One candidate at a time, calculations with PW91 in GPAW determine the electron affinity until one of 13 films that contain antimony gives 3.544 eV within 0.030 eV. The geometries rest on a prior relaxation with PBEsol, a different method from the one used for the values.

Earlier calculations give the band gap of each candidate, as the following table lists.

| candidate | crystal structure | film | band gap (eV) |
|---|---|---|---|
| Al2Ga2In2Sb3As3(100) | – | 8 Å, Sb at the surface | 0.4 |
| InAlSb2(11-20) | R3m | 9.0 Å | 0.8 |
| GaInSb2(11-20) | R3m | 8.9 Å | 0.7 |
| In6Sb2AsP3(010) | Cm | 19.5 Å | 0.4 |
| Al3GaSb3P(010) | Cm | 4.2 Å | 1.5 |
| GaInSbP(11-20) | R3m | 8.4 Å | 0.9 |
| Al2SbP(11-20) | R3m | 4.1 Å | 1.9 |
| InSb(10-10) | wurtzite | 8.0 Å | 0.8 |
| Zn2Si2Sb2AsP(11-20) | – | 8 Å, P at the surface | 0.4 |
| AlGaInSb3(11-20) | P3m1 | 4.4 Å | 1.2 |
| K3Sb(110) | Fm-3m | 11.9 Å | 0.4 |
| Al2Ga3InSb6(10-10) | P31m | 19.7 Å | 0.6 |
| GaSb(10-10) | wurtzite | 14.9 Å | 0.4 |

The search relies on a trend from earlier results for films that contain antimony: where the band gap is larger, the electron affinity is mostly smaller. InSb(10-10) comes first and gives 3.725 eV. Too high. A candidate with a larger band gap follows, namely AlGaInSb3(11-20) at 1.2 eV, and yields 3.803 eV. The step to AlGaInSb3(11-20) goes the wrong way despite the rule of thumb. The band gap guides the search only roughly. Since the value lies above the target, the search picks Al3GaSb3P(010), whose band gap of 1.5 eV is larger. It gives 3.536 eV. With this match, the search concludes after three runs.